**Finding a crystal with a target minimum direct gap among crystals of space group R3m**

Among 12 crystals of space group R3m, I look for a minimum direct gap of 4.74 eV within 0.20 eV. Each candidate is calculated in turn with HSE06 in VASP. The structures used here had been relaxed beforehand with PBEsol, a different method. For guidance, the table below gives the known mean atomic mass of each candidate.

| candidate | mean atomic mass (u) |
|---|---|
| HfSi3O8 | 33 |
| BaSr2TiMoO8 | 45 |
| ZnHgSe2 | 106 |
| Ge4SnTe2S3 | 76 |
| Sn4SeS7 | 65 |
| Al2GaInP4 | 45 |
| CdSnSe2 | 97 |
| Mg2SeS | 40 |
| KNbO3 | 36 |
| MgZn3CdSe5 | 73 |
| Zn4HgTe5 | 110 |
| YH3C3O6 | 17 |

In earlier results for crystals of space group R3m, candidates with a higher mean atomic mass mostly showed a smaller minimum direct gap. I choose the next candidate accordingly.

The first candidate is CdSnSe2, for which I obtain 1.37 eV.

With the result below the target, I move to Al2GaInP4, whose mean atomic mass of 45 u is lower. The calculation gives 2.22 eV.

The result falls short of the target. I therefore choose HfSi3O8, whose mean atomic mass is lower at 33 u, and obtain 6.08 eV.

From a linear estimate based on the last two results, I expect the target near a mean atomic mass of 37 u. The nearest remaining candidate is KNbO3, at 36 u, which yields 4.71 eV.

The value agrees with 4.74 eV within the tolerance, so this crystal is the answer to the search.